Picking a crystal by surface energy from films with (001) faces

I look among 12 films with (001) faces for one with a surface energy of 1.392 J/m², to within 0.100 J/m². Each candidate is calculated in turn with PBEsol in GPAW. Earlier calculations give the following mean nearest-neighbour distance for the candidates:

```
candidate     crystal structure    film  mean nearest-neighbour distance (Å)
InN(001)              rock salt  14.0 Å                                 2.31
Y5Ru2(001)                 C2/c   7.1 Å                                 2.66
Al12W(001)                 Im-3  11.3 Å                                 2.69
Li(001)                     fcc  15.1 Å                                 3.05
CrB(001)                   Cmcm   5.8 Å                                 1.93
Ti2Pd3(001)                Cmcm   6.8 Å                                 2.57
Zn(001)                     fcc   9.6 Å                                 2.70
CaTe(001)             rock salt  18.9 Å                                 3.12
WMo(001)                   Imma  13.3 Å                                 2.67
NiPdGe(001)              P4/nmm   6.2 Å                                 2.47
KCl(001)              rock salt   6.2 Å                                 3.08
Co2MoB4(001)               Immm   6.2 Å                                 1.93
```

Among films with (001) faces, a larger mean nearest-neighbour distance has mostly gone with a lower surface energy in earlier results, so I let the mean nearest-neighbour distance guide my choice.

The first crystal I calculate is WMo(001), with a surface energy of 3.345 J/m².

The result is too high. Next is CaTe(001), with a mean nearest-neighbour distance of 3.12 Å, which is larger. It gives 0.353 J/m².

A straight line through the last two results puts the target at a mean nearest-neighbour distance of about 2.96 Å. Of the candidates left, Li(001) is nearest (3.05 Å), and it gives 0.520 J/m².

Below target, so I go to Zn(001), with a smaller mean nearest-neighbour distance of 2.70 Å, and get 1.103 J/m².

Too low, so next a crystal with a smaller mean nearest-neighbour distance: Al12W(001), at 2.69 Å. It gives 1.362 J/m².

That is the one. I stop here.